Os (hcp) and pressure: a step-by-step search for a wanted density

Here we search for the pressure that brings the density of Os (hcp) to 22.247 g/cm³, to within 0.030 g/cm³. Each trial is a calculation with MACE-MPA-0 in MACE 0.3.16. Only 0, 2.5, 5 and 7.5 GPa are available as settings for the runs, and any answer must be chosen from among them.

The first run is made at 0 GPa and gives a value of 22.182 g/cm³.

Since the result so far is too low and since pressure raises the density, the sensible next step is 2.5 GPa. Running it gives 22.310 g/cm³. Here the search ends without a match. The settings 0 GPa and 2.5 GPa sit next to each other, and the target 22.247 g/cm³ falls between their results, but both miss it by more than the tolerance allows. The nearest is 2.5 GPa, which gives 22.310 g/cm³, and drawing a straight line between the two results suggests the target would be met at about 1.3 GPa.